We want the strain along [110] under uniaxial stress that brings the volume per atom of Al7NiPt2Ru4 (P4mm) to 13.12 Å³, with a tolerance of 0.02 Å³. To find it, we run calculations with PBEsol in VASP at several settings. Only the settings -2.4, -1.2, 0, +1.2 and +2.4 % are open to us, so we work with these.

We start at 0 %. The result is 13.26 Å³. With the result too high, we use a piece of physics: stretching a crystal usually gives it more volume. That puts the next setting at −1.2 %, and the calculation gives 13.18 Å³.

Using a linear estimate through the last two points gives about −2.1 %. The nearest setting is −2.4 %, and there the value is 13.11 Å³. The result falls within the tolerance, so the search is finished after three runs.